Here we search for the thickness of a film with (100) faces that brings the ionisation energy of SiO2 (rutile) to 8.58 eV, to within 0.02 eV. Each trial is a calculation with PBE in VASP. Only 6.3, 10.6, 14.8 and 19 Å are available as settings for the runs, and any answer must be chosen from among them.

The first run is made at 14.8 Å and gives a value of 8.52 eV. So far the result is too low. With only one point we do not know which way the setting should move, so a second run at 10.6 Å follows, giving 8.58 eV. The result lies within the tolerance, which means the search is finished. Reaching 8.58 eV took two runs.